### Finding the biaxial strain in the (001) plane at which WMo (Cmme) reaches the wanted volume per atom

My goal was a volume per atom of 15.475 Å³ for WMo (Cmme), within 0.030 Å³, by adjusting the biaxial strain in the (001) plane. I did the calculations in LAMMPS 22 Jul 2025 at the EAM level. The settings available to me are -1.6, -0.8, 0, +0.8 and +1.6 %, and nothing in between.

The first calculation was at 0 %. It came out at 15.780 Å³. The last result was too high, and since stretching a crystal usually gives it more volume, -1.6 % was the sensible next setting. That run gave 15.481 Å³. This is close enough to 15.475 Å³, and the search ended with that run.